Using EDIP in LAMMPS, we look for the biaxial strain in the (10-10) plane at which SiC (P6_3mc) reaches a mean nearest-neighbour distance of 1.8900 Å, allowing 0.0006 Å either way. Runs can only be done at the following settings: -0.8, 0, +0.8 and +1.6 %.

The first result, at 0 %, is 1.8889 Å.
So far the result is too low. The physics helps here: stretching a crystal usually moves its atoms apart. Following that, we go to +1.6 %, which gives 1.8923 Å.
Drawing a straight line through the last two results puts the target near +0.52 %. We run the closest setting, +0.8 %, and get 1.8904 Å.
This falls inside the tolerance, so the search is finished.

For reference, this is the full list of runs, oldest first:

| strain (%) | mean nearest-neighbour distance (Å) |
|---|---|
| 0 | 1.8889 |
| 1.6 | 1.8923 |
| 0.8 | 1.8904 |